**Screening sheets that contain nickel for a target electron affinity**

Which of 9 sheets that contain nickel has an electron affinity within 0.1 eV of 5.2 eV? Candidates are calculated one by one with rev-vdW-DF2 in VASP. For each candidate, the mean nearest-neighbour distance from earlier calculations is given below.

| candidate | form | mean nearest-neighbour distance (Å) |
|---|---|---|
| CdNi2Br6 | 2 layers | 2.57 |
| NiSnBr6 | 2 layers | 2.55 |
| Ni2BrCl3 | 2 layers | 2.41 |
| NiO2 | 3 layers | 1.88 |
| NiI2 | 2 layers | 2.72 |
| NiCl2 | 2 layers | 2.38 |
| NiPO3 | 2 layers | 1.67 |
| V2NiO6 | 2 layers | 1.73 |
| CoNiBr4 | single layer | 2.54 |

The candidates are sheets that contain nickel. For such sheets that contain nickel, earlier results link a larger mean nearest-neighbour distance with a smaller electron affinity in most cases. The choice relies on this link.

Starting with NiPO3, the result is 6.6 eV. Since the value is above the target, a crystal with a larger mean nearest-neighbour distance is chosen next. This is CoNiBr4 (2.54 Å), which gives 5.9 eV. The value exceeds the target, so the search moves to a larger mean nearest-neighbour distance. NiI2, at 2.72 Å, gives 5.2 eV. This crystal is the one that was looked for, and the search ends here.